# Finding the pressure that gives BaCaZr2O6 (P4/mmm) a chosen mean nearest-neighbour distance

We seek the pressure at which BaCaZr2O6 (P4/mmm) has a mean nearest-neighbour distance of 2.226 Å, within 0.002 Å. The calculations use rigid-ion Morse in LAMMPS. The available settings are 0, 2.5, 5 and 10 GPa. No others can be used.

The search begins at 0 GPa. This gives 2.244 Å. The value so far is too high. We know that pressure usually brings the atoms closer together. The next setting is therefore 2.5 GPa. It gives 2.235 Å. From the last two runs, a straight line gives about 5.0 GPa. We take 5 GPa, the nearest setting. It returns 2.225 Å. This is within the tolerance. The search ends.

Below is the complete list of runs, in the order in which they were done.

| pressure (GPa) | mean nearest-neighbour distance (Å) |
|---|---|
| 0 | 2.244 |
| 2.5 | 2.235 |
| 5 | 2.225 |